Dependence of the density of In4TeSeS2 (P3m1) on share of In replaced by Ga

At which share of In replaced by Ga does the density of In4TeSeS2 (P3m1) come to 4.936 g/cm³, within 0.020 g/cm³? We answer this with PBE+D3(BJ) calculations in the unnamed plane-wave code. Calculations are available only at 0, 37.5, 62.5, 75 and 100 %.

A first run at 100 % returns 4.712 g/cm³. Starting from an extreme setting, the first run fell short of the target. With one side of the range excluded, 62.5 % was chosen next and gave 4.944 g/cm³.

This result lies within the tolerance, which ends the search after two runs. Between the runs, interpolation gives about 63.8 % for a value of exactly 4.936 g/cm³.